Target Young's modulus: a search among crystals of space group C222 that contain gold

We are looking among 9 crystals of space group C222 that contain gold for one with a Young's modulus of 26.3 GPa, give or take 3.0 GPa. Candidates are calculated one by one with PET-MAD-S 1.6 in UPET 0.3.1. Here is the volume per atom of each candidate, taken from earlier calculations:

| candidate | volume per atom (Å³) |
|---|---|
| Sr2Au3PdGe4 | 20.949 |
| Sr2AuPd3Ge4 | 20.172 |
| AuPdSn8 | 24.883 |
| Ca2AuPd3Si4 | 17.692 |
| CuAuSn8 | 24.799 |
| AuPtSn8 | 24.831 |
| AuPdPb8 | 28.846 |
| Ca2Au3PdSi4 | 18.477 |
| In8CuAu | 23.765 |

Earlier results for crystals of space group C222 that contain gold show that a larger volume per atom mostly goes with a lower Young's modulus. We use that to guide the choice.

Starting with Sr2Au3PdGe4, we get a Young's modulus of 68.1 GPa.

That is too high, so we move to a crystal with a larger volume per atom: AuPdSn8, at 24.883 Å³. It gives 50.9 GPa.

Above target, so on to AuPdPb8, where the volume per atom is larger (28.846 Å³). It gives 27.8 GPa.

This is the crystal we were looking for, so the search stops after three runs.